### Search over biaxial strain in its plane for a chosen electron affinity of WMoS4 (single layer)

This section searches for the biaxial strain in its plane at which WMoS4 (single layer) has an electron affinity of 4.7 eV, within 0.1 eV. The runs use PBEsol in GPAW 26.7.0. Results are available for 0, +1, +2 and +4 %, and nowhere in between.

The search opens with a run at 0 %, which gives 4.1 eV.

Starting from an end of the range produced a value that was too low, so all remaining candidates lie on one side. Next in line is +1 %, with a result of 4.2 eV.

The last step went the right way but not far enough, so the next run goes further, to +4 %. It gives 4.7 eV.

Since this lies within the tolerance of the target, no further runs are needed.